Band gap as the selection criterion among crystals that contain lutetium

Among 9 crystals that contain lutetium, one with a band gap of 3.4 eV, within 0.1 eV, was sought. Candidates were calculated one after another with LDA in GPAW. The calculations used structures relaxed beforehand with PBEsol.

The mean atomic mass of each candidate was already known and is listed below.

```
candidate	structure	mean atomic mass (u)
Lu2CoRu5B4	Cmmm	80
LuPtSi	Pnma	133
LuAl3N4	P3m1	39
LuGaO3	R3c	59
LuScO3	P3m1	54
Lu2Al8Co	P4/mmm	57
CsLuS2	P6_3/mmc	93
RbLuS2	R-3m	81
LuTaO4	Cmmm	70
```

The search drew on earlier results for crystals that contain lutetium, in which a higher mean atomic mass mostly coincided with a smaller band gap.

1. The first candidate was LuPtSi, with a calculated band gap of 0.0 eV.
2. The result lay below the target. The next candidate, LuTaO4, had a lower mean atomic mass (70 u) and gave 2.6 eV.
3. A straight line through the two latest results set the target near a mean atomic mass of 51 u, so LuScO3, at 54 u, was calculated next. It gave 3.5 eV.

The match was found here, after three runs.